Aim: among 11 crystals that contain gallium, find one with a heat capacity at 300 K of 23.1 J/(K·mol of atoms), within 0.1 J/(K·mol of atoms). Candidates are calculated one by one with PET-OMAD-S in UPET 0.3.1.

Already known for all candidates is the mean atomic mass:

| candidate | structure | mean atomic mass (u) |
|---|---|---|
| Ga3Sb2As | I-4m2 | 87.9 |
| GaPt | P2_13 | 132.4 |
| GaIn2Sb2P | I-4m2 | 95.6 |
| GaInAs2 | P-4m2 | 83.6 |
| Ga3AlAs4 | P-4m2 | 67.0 |
| Al2GaAs3 | I-4m2 | 58.1 |
| Al3GaSb4 | P-43m | 79.7 |
| LiGaTe2 | I-42d | 83.0 |
| GaIn2Sb3 | P3m1 | 110.8 |
| AlGa2SbP2 | I-4m2 | 58.4 |
| Ga2IrRu | Heusler | 108.2 |

For crystals that contain gallium, earlier results suggest that the heat capacity at 300 K is mostly higher where the mean atomic mass is higher, so the choice follows the mean atomic mass.

The first candidate, GaIn2Sb2P, gives 23.7 J/(K·mol of atoms). This is too high. The next candidate should have a lower mean atomic mass. Al3GaSb4, at 79.7 u, gives 23.1 J/(K·mol of atoms). Al3GaSb4 meets the target with 23.1 J/(K·mol of atoms), after two runs.